I wanted to know at which strain along [100] under uniaxial stress the mean nearest-neighbour distance of Zr2SiGeO8 (I-4) would come to 1.760 Å, within 0.001 Å. This was worked out with rigid-ion Morse calculations in LAMMPS 22 Jul 2025. The only settings at which runs could be carried out were -3, -2, -1 and 0 %.

At 0 %, the first calculation gave 1.771 Å. At this point the value was too high. From physics, stretching a crystal usually moves its atoms apart. Following this, -1 % was run next and gave 1.767 Å. A linear estimate from the last two runs put the target at about -2.7 %. The closest setting available was -3 %, and the run there gave 1.760 Å. The result was within the tolerance, and the search ended here after three runs.